Finding the biaxial strain in the (0001) plane that gives Si3GeSn (R3m) a chosen mean nearest-neighbour distance

Below, the biaxial strain in the (0001) plane is varied for Si3GeSn (R3m) until its mean nearest-neighbour distance lies within 0.001 Å of 2.436 Å. The calculations were done in MACE with MACE-MPA-0. Keep in mind that runs exist for -1, 0, +1 and +2 % only.

We start at 0 %, which gives 2.430 Å. The value so far is too low. Since stretching a crystal usually moves its atoms apart, the next run moves to +1 %, which gives 2.436 Å. With this result the target of 2.436 Å is met, and the search ends.